## Search over the biaxial strain in the (001) plane for a target volume per atom of Ba4BiSb (I4mm)

I wanted to know at which biaxial strain in the (001) plane the volume per atom of Ba4BiSb (I4mm) would come to 41.75 Å³, within 0.09 Å³. This was worked out with AM05 calculations in SIESTA. Because runs were possible at -3, -2, -1 and 0 % only, the search was restricted to this set of settings.

The search began at -3 %, with a result of 40.52 Å³. At this point the value was too low. From physics, stretching a crystal usually gives it more volume. Following this, -1 % was run next and gave 41.76 Å³. This result was close enough to the target of 41.75 Å³, and the search was stopped after two runs. Interpolating between the runs, exactly 41.75 Å³ would have been reached at about -1.02 %.